### Finding a crystal with a given density of states near the Fermi level among films that contain titanium

The question is which of 9 films that contain titanium has a density of states near the Fermi level of 0.740 states/eV per atom within 0.030 states/eV per atom. To answer it, we calculate the density of states near the Fermi level with PBEsol in Quantum ESPRESSO, taking the candidates one by one.

Each candidate's mean nearest-neighbour distance is already available from earlier calculations, and the table below sets these values out.

```
candidate,crystal structure,film,mean nearest-neighbour distance (Å)
TiTa(010),Cmmm,6.9 Å,2.717
TiZn3(111),Cu3Au type,4.5 Å,2.564
Ti2AlCo4Ag(100),Cmmm,15.1 Å,2.449
HfTiN2(10-10),P-3m1,10.5 Å,2.131
Zr2Ti2CN3(11-20),R3m,7.8 Å,2.074
TiVO4(100),Cmmm,9.7 Å,1.852
Ti3CN2(001),I4/mmm,12.7 Å,2.078
TiAu4(100),I4/m,9.7 Å,2.755
Ti2N(110),I4_1/amd,5.8 Å,1.969
```

Since earlier results for films that contain titanium mostly pair a larger mean nearest-neighbour distance with a higher density of states near the Fermi level, we can use the mean nearest-neighbour distance to steer the search among these candidates. The first candidate is Zr2Ti2CN3(11-20), and the calculation gives a density of states near the Fermi level of 0.409 states/eV per atom. As the last result is too low, we pick Ti2AlCo4Ag(100), whose mean nearest-neighbour distance of 2.449 Å is larger, and find 0.567 states/eV per atom. To raise the result, a candidate with a larger mean nearest-neighbour distance is selected: TiZn3(111) (2.564 Å), giving 0.745 states/eV per atom. The result lies close enough to the target of 0.740 states/eV per atom, and this crystal is therefore the one sought.